Selecting from crystals of four elements by formation energy

Which of 15 crystals of four elements has a formation energy of -0.5372 eV/atom, within 0.0600 eV/atom? We answer this one candidate at a time. Each calculation uses PBEsol in the unnamed plane-wave code. Each candidate's mean nearest-neighbour distance was calculated before. The values are listed here.

```
candidate   structure  mean nearest-neighbour distance (Å)
Al6SbAsP4          Cm                               2.3964
HfNbV2N4       P4/mmm                               2.1124
Li2FeCoO4        P2/m                               1.9772
SiGeSn2O8        P2/m                               1.8822
ZrHfTi2Si8       Amm2                               2.5221
LaCuPO         P4/nmm                               2.3383
YGaCO          P6_3mc                               2.0521
CoNiSiGe         P2_1                               2.3469
MgZnAsF          P3m1                               2.1498
Zr2HfNbN4       I-4m2                               2.2388
LiMoBiO6         Imma                               2.0004
AlB2Sb2As        P3m1                               2.2315
MgZn3Se2S2         C2                               2.3694
TiNbSi2Ge2         C2                               2.5766
VGaCu4O8        I-4m2                               1.8314
```

We limit the rule to crystals of four elements. For these, earlier results show that a larger mean nearest-neighbour distance mostly means a higher formation energy. The next candidate is chosen accordingly.

The first calculation is for LaCuPO. It yields -1.8292 eV/atom.

This is too low. So a crystal with a larger mean nearest-neighbour distance comes next. That is TiNbSi2Ge2, with a mean nearest-neighbour distance of 2.5766 Å. It gives -0.5529 eV/atom.

This crystal meets the target of -0.5372 eV/atom. The search stops here.